## Choosing the biaxial strain in the (0001) plane that gives Ge7Sn (P3m1) a target in-plane stress

We search for the biaxial strain in the (0001) plane that gives Ge7Sn (P3m1) an in-plane stress of 3.54 GPa within 0.40 GPa. The in-plane stress is calculated with PBE in GPAW 26.7.0. Only the settings -3, -1.5, +1.5 and +3 % are available for calculation.

At -3 %, the first run yields -4.32 GPa. The search has so far given a value that is too low. We used the fact that more stretching needs more tensile stress to choose the next setting. That setting is +1.5 %. The result is 1.85 GPa. A straight line through the last two runs reaches the target at about +2.7 %. The nearest available setting is +3 %, which gives 3.53 GPa. This result matches the target of 3.54 GPa within the tolerance. The search ends here, after three runs.